### Adjusting the strain along [110] under uniaxial stress to set the transverse strain of ScN (rock salt)

The question here is which strain along [110] under uniaxial stress brings the transverse strain of ScN (rock salt) to 0.648 % within 0.050 %, and we address it with SCAN in VASP. Because the runs could be performed only at -2.4, -1.2, +1.2 and +2.4 %, the search for the wanted value is restricted to these settings.

Starting at −1.2 %, the calculation returns 0.411 %. The value so far was too low. Because a crystal that is stretched in one direction usually shrinks across it, the next run used −2.4 %, which gave 0.673 %. The result falls within the tolerance, which ends the search after two runs.